Using GPAW with PBEsol, we searched for the strain along [001] under uniaxial stress that brought the volume per atom of Ni4SiGe3 (Pm) to 12.774 Å³, within a tolerance of 0.007 Å³. Only the settings -1, 0, +1 and +2 % were available for the calculations.

A first calculation was performed at 0 % and yielded 12.816 Å³. It is known that stretching a crystal usually gives it more volume. As the current value was too high, -1 % was tried next and yielded 12.769 Å³. With this value within the tolerance, the search ended.